Screening crystals of three elements by minimum direct gap

We want to find, among 8 crystals of three elements, one with a minimum direct gap of 0.79 eV give or take 0.06 eV. Each candidate is calculated in turn using PySCF with B3PW91. Before these calculations, the crystal structures had been relaxed with PBE.

The table below lists the mean atomic mass of each candidate, which is already known.

```
candidate  structure  mean atomic mass (u)
GaAlP2         P-4m2                 39.66
SnPbTe2         R-3m                145.28
Cd2HgTe3        Imm2                134.70
Sc2GeS4        I-4m2                 41.54
Si6GeSn          R3m                 44.98
Si6SnPb        P-42m                 61.80
Zn3Te2Se        P3m1                 88.39
Cd2TeSe         P3m1                107.85
```

The search draws on a trend seen in earlier results for crystals of three elements: a higher mean atomic mass mostly comes with a smaller minimum direct gap.

To begin, we calculate Si6GeSn and obtain 1.23 eV.

That is too high, so we move to a crystal with a higher mean atomic mass: Si6SnPb, at 61.80 u. It gives 0.75 eV.

The result lies within the tolerance, which makes this crystal the answer.